Among 8 crystals of space group Pm-3m that contain chlorine, a crystal is sought whose shear modulus is 11.1 GPa, within 0.2 GPa. Each candidate is calculated in turn with PET-OMAD-S, using UPET. The formation energy of every candidate is known from previous calculations and is tabulated as follows.

| candidate | formation energy (eV/atom) |
|---|---|
| Cs3KCl4 | -1.981 |
| Na4ICl3 | -1.669 |
| RbK3Cl4 | -1.977 |
| Na4HCl3 | -1.390 |
| CsK3Cl4 | -1.960 |
| K4ICl3 | -1.844 |
| K3AgCl4 | -1.532 |
| Rb3AgCl4 | -1.474 |

Earlier results for crystals of space group Pm-3m that contain chlorine show that those with a higher formation energy mostly have a higher shear modulus. This guides the choice of candidates.

Starting with CsK3Cl4, the result is 8.7 GPa. As the value is below the target, K4ICl3 is tried next, having a higher formation energy (-1.844 eV/atom). It yields 8.5 GPa. With K4ICl3, the value moved the wrong way, despite the guide. The formation energy does not account for everything, and further candidates are calculated. Since the result is too low, K3AgCl4 is chosen next for its higher formation energy of -1.532 eV/atom. The result is 11.1 GPa. With the target at 11.1 GPa, this result is close enough, and the search concludes with this crystal.